# Searching crystals of space group P3m1 for a chosen effective hole mass

Which of 11 crystals of space group P3m1 has an effective hole mass of 1.75 mₑ, within 0.06 mₑ? We calculate the effective hole mass one candidate at a time with PBE in GPAW 26.7.0.

Earlier calculations give the minimum direct gap of each candidate, as the following table lists.

```
candidate   minimum direct gap (eV)
Mg2BeSeS2                       2.5
Na3Li3P2                        1.1
YScAlN3                         1.6
Mg6Te2SeS3                      1.4
AlGa5N6                         1.9
AlGa5P6                         1.4
Ti3CO8                          2.7
Zn2CdS3                         1.4
CsLiS2                          1.2
Cd3SeS2                         0.6
AlGa5As6                        0.3
```

For crystals of space group P3m1, earlier results link a larger minimum direct gap mostly to a larger effective hole mass. We pick candidates with this in mind. We start with YScAlN3, which gives 0.43 mₑ. Too low, so we turn to a larger minimum direct gap and pick Ti3CO8 (2.7 eV). The result is 1.78 mₑ. That matches the target 1.75 mₑ within the tolerance, and the search stops at this crystal after two runs.